The task: find the biaxial strain in the (100) plane at which CsPbIBr2 (P4/mmm) has a volume per atom of 44.589 Å³, within 0.090 Å³. We calculate with PBE+D3 in CP2K 2026.2. Here the calculation accepts only a few settings, namely -0.8, 0, +0.8 and +1.6 %.

We start with +0.8 % and obtain 45.786 Å³. So far the result is too high. We know that stretching a crystal usually gives it more volume. This points us to 0 %, and the run there gives 45.167 Å³.

The last two runs, joined by a straight line, put the target at about -0.75 %. We take -0.8 % as the nearest setting and find 44.556 Å³. This result meets the target within the tolerance, and the search ends.

We now collect the runs above in one table, keeping the order in which they ran.

```
strain (%)	volume per atom (Å³)
0.8	45.786
0	45.167
-0.8	44.556
```